We search 8 crystals of space group Pm-3m for a volume per atom of 25.9 Å³, within 0.8 Å³. Each candidate needs its own calculation. These use PBE in the unnamed code.

The mean atomic mass is already known for each candidate. The table lists it.

```
candidate  mean atomic mass (u)
SbSe4                        88
B5Br3                        37
ScPt3B                      128
Cu2Au3                      144
Be3AgS4                      33
Cu                           64
Na3AuBi                      95
Cs4H                        107
```

For crystals of space group Pm-3m, earlier results link two properties. A higher mean atomic mass mostly comes with a larger volume per atom. We pick candidates with this in mind. Cu is calculated first. Its volume per atom is 13.9 Å³. Too low. We move to a higher mean atomic mass and choose SbSe4 (88 u). The result is 25.9 Å³. The result is close enough to the target. This crystal is the answer.